Selection by Debye temperature among crystals that contain oxygen

Among 12 crystals that contain oxygen, a crystal with a Debye temperature of 720 K is sought, within a tolerance of 10 K. Each candidate is calculated in turn, with LDA in the unnamed plane-wave code. The volume per atom of each candidate is known from earlier calculations and is listed below.

| candidate | volume per atom (Å³) |
|---|---|
| BaFeO3 (cubic perovskite) | 11.4 |
| BaSrTiSnO6 (Pmm2) | 12.6 |
| CaMoO4 (I4_1/a) | 12.2 |
| NbAlSiGeO8 (I-4m2) | 9.9 |
| Rb2TaNbO6 (P4/mmm) | 12.7 |
| CaSn2PbO6 (P4/mmm) | 12.9 |
| AlGa2InO6 (R3) | 9.8 |
| HfCd2SnO6 (C2/m) | 12.0 |
| ScAlO3 (R-3) | 9.7 |
| YNbSiGeO8 (I-4m2) | 11.1 |
| Ca2WMoO8 (I-4) | 12.2 |
| Na2Li2Ta3NbO12 (R3) | 10.9 |

For crystals that contain oxygen, previous results indicate that the Debye temperature is mostly lower when the volume per atom is larger. This is used to order the candidates. The first calculation, for BaFeO3, yielded 584 K. As the value is too low, the search moved to a smaller volume per atom, choosing NbAlSiGeO8 (9.9 Å³). The calculation gave 606 K. The result falls short of the target. The next candidate is therefore ScAlO3, whose volume per atom is smaller at 9.7 Å³. Its result was 790 K. As the value is too high, the search moved to a larger volume per atom, choosing AlGa2InO6 (9.8 Å³). The calculation gave 615 K. After four runs, no crystal meeting the condition has been found. The results and the search rule together place the volume per atom of the wanted crystal between 9.7 Å³ and 9.8 Å³, a range that no remaining candidate occupies. Nearest to the target of 720 K was ScAlO3, with 790 K.